Among 11 crystals of three elements, we look for a band gap of 3.7 eV, within 0.1 eV. Calculations with HSE06@PBE in GPAW test the candidates one after another. The structures were relaxed beforehand with r2SCAN, a different method.

For every candidate, the mean atomic mass is known in advance:

```
candidate             mean atomic mass (u)
Zn2SeS (P6_3mc)                       60.4
SrCaSi (Pnma)                         51.9
PbZrO3 (Amm2)                         69.3
MgZnO2 (Pmc2_1)                       30.4
K2HfF6 (Fm-3m)                        41.2
KNaSe (half-Heusler)                  47.0
PbSb2O6 (P-31m)                       60.7
Zn3Al2S6 (R3)                         40.2
SrMgSe2 (P4/mmm)                      67.5
K2PdH4 (I4/mmm)                       26.9
Cd6TeS5 (C2)                          80.2
```

Among crystals of three elements, a higher mean atomic mass mostly goes with a smaller band gap. Earlier results show this. We use it to pick the next candidate.

Candidate one is SrMgSe2. Its calculated band gap is 1.8 eV.

Too low. We move to a lower mean atomic mass and pick SrCaSi (51.9 u). The result is 0.9 eV.

This goes against the rule of thumb. SrCaSi moved the result away from the target. Other factors matter besides mean atomic mass. The search continues. Since the result is too low, MgZnO2 is taken next, with its lower mean atomic mass of 30.4 u. It gives 3.9 eV.

Too high. We move to a higher mean atomic mass and pick Zn3Al2S6 (40.2 u). The result is 3.7 eV.

The result matches 3.7 eV within the tolerance. The search among the crystals stops here.